The volume per atom of Al3InO6 (R3) depends on the biaxial strain in the (0001) plane. We look for the biaxial strain in the (0001) plane at which it equals 9.70 Å³, within 0.02 Å³. All runs use PBEsol in VASP. Runs are possible only at the settings 0, +0.8, +1.6 and +2.4 %.

Step 1: run at 0 %. The value is 9.48 Å³. Physics helps here: stretching a crystal usually gives it more volume. The current value is too low. So we move to +0.8 %. Its result is 9.58 Å³. We draw a straight line through the last two results. It meets the target near +1.76 %. We run at +1.6 %, the closest setting, and get 9.69 Å³. This lies within the tolerance, so we are done.